This section reports on a search for the pressure at which BaSnO3 (cubic perovskite) attains a density of 7.14 g/cm³, with a tolerance of 0.04 g/cm³. All runs use PBE+D3(BJ)+SOC in SIESTA. Only the settings 0, 5, 10 and 20 GPa are open to calculation in the present work.

The initial run was made at 10 GPa and produced 7.36 g/cm³. The value obtained so far is too high. Since pressure raises the density, the next run was made at 5 GPa, which gives 7.14 g/cm³. The result is within the tolerance, so no further runs are required.